**Finding the share of Ga replaced by Al that gives Ga3SbAs2 (P3m1) a target density**

At what share of Ga replaced by Al does the density of Ga3SbAs2 (P3m1) reach 3.87 g/cm³, to within 0.07 g/cm³? This is answered with a series of PBEsol calculations in GPAW 26.7.0. The workflow supports runs at the following settings only: 0, 33.3, 50, 83.3 and 100 %.

The search begins with a run at 0 %. The result is 5.35 g/cm³. The first run used a setting at the end of the available range, and its result was too high. Only settings on one side therefore remain, and the next to try is 50 %, which gives 4.63 g/cm³. The step was not large enough. Going on to 100 % gives 3.91 g/cm³. As this falls within the tolerance, the search is complete after three runs.